This section determines the biaxial strain in the (0001) plane required for W4Te3Se5 (P3m1) to reach a volume per atom of 19.27 Å³ within 0.05 Å³. All runs were performed in UPET at the PET-OMAD-S+D3(BJ) level. Calculations are available only at -3.6, -2.4, -1.2 and 0 %.

The search was started at 0 %, where a value of 20.31 Å³ was obtained.

It is known that stretching a crystal usually gives it more volume. Because the current value is too high, -2.4 % was chosen next, and it yielded 19.61 Å³.

A straight line through the last two runs reaches the target at about -3.6 %. The nearest available setting, -3.6 %, gave 19.29 Å³.

The required value of 19.27 Å³ is reproduced within the tolerance. No further settings were tried.